## Adjusting the biaxial strain in the (001) plane to reach a target isotopically pure lattice thermal conductivity at 300 K in BaF2 (fluorite)

Using PBEsol in VASP 6.6.1, I searched for the biaxial strain in the (001) plane at which the isotopically pure lattice thermal conductivity at 300 K of BaF2 (fluorite) equals 8.8 W/(m K), within a tolerance of 0.1 W/(m K). The calculations can only be carried out at -3, -2, -1 and 0 %, so the answer is limited to these settings.

I began at 0 %, which gave 6.9 W/(m K). −1 % was tried next, because the first run, made at the end of the range of settings, gave a value that was too low and left candidates on one side only. It gave 7.8 W/(m K). On a straight line through the two latest runs, the target falls at about −2.1 %. The run at −2 %, the closest available, gave 8.8 W/(m K). As this is within the tolerance, no further runs were needed. The search took three runs in total.